Which of 9 crystals of space group Pnc2 has a volume per atom of 10.9 Å³, within 0.1 Å³? The volume per atom is calculated with SevenNet-0 in SevenNet 0.13.0, one candidate at a time. The mean atomic mass of each candidate is already known and is listed below.

| candidate | mean atomic mass (u) |
|---|---|
| HfGeO4 | 53 |
| ZrTiO4 | 34 |
| TaAlO4 | 45 |
| TiGeO4 | 31 |
| ZrHfO4 | 56 |
| SiGeO4 | 27 |
| GeSnO4 | 43 |
| HfSnO4 | 60 |
| NbMnC | 53 |

In earlier results for crystals of space group Pnc2, the mean atomic mass and the volume per atom mostly rise together: a higher mean atomic mass comes with a larger volume per atom. The search uses this.

The search starts with SiGeO4, which gives 8.6 Å³. To raise the value, a candidate with a higher mean atomic mass is taken: TaAlO4, at 45 u. The result is 10.4 Å³. The result falls short of the target. The next candidate should have a higher mean atomic mass, and HfGeO4, at 53 u, is chosen. It yields 10.9 Å³. The result matches the target of 10.9 Å³ within the tolerance. This crystal is the one looked for.